# Mean nearest-neighbour distance of GaIn3O6 (R3) as a function of share of In replaced by Al

We search for the share of In replaced by Al that brings the mean nearest-neighbour distance of GaIn3O6 (R3) to 1.9588 Å within 0.0090 Å, using MACE-MPA-0+D3(BJ) in MACE 0.3.16. The setup permits calculations at 0, 33.3, 66.7 and 100 % and at no other settings.

Starting at 66.7 %, the result is 1.9109 Å.
With the value too low and only one run done, we test 100 % to find the direction. It returns 1.8726 Å.
A linear estimate from the last two results points to roughly 25 %, so the next run goes to 33.3 %, the closest available setting, and returns 1.9620 Å.
That meets the target of 1.9588 Å within the tolerance, and the search stops.